Finding the strain along [001] under uniaxial stress that gives MgGeO3 (C2/c) a chosen mean nearest-neighbour distance

For MgGeO3 (C2/c), we search for the strain along [001] under uniaxial stress that brings the mean nearest-neighbour distance to 1.814 Å, accepting any result within 0.001 Å. All runs use SevenNet-l3i5+D3(BJ) in SevenNet 0.13.0. Runs are available at 0, +1.5, +3 and +4.5 % and at no other settings.

The search opens with a run at 0 %, which gives 1.811 Å.
The value obtained so far is too low. Since stretching a crystal usually moves its atoms apart, the next run uses +3 %, which gives 1.817 Å.
At +1.5 %, the available setting closest to the linear estimate of +1.5 % from the last two runs, the result is 1.814 Å.
This is within the tolerance, so the search is complete.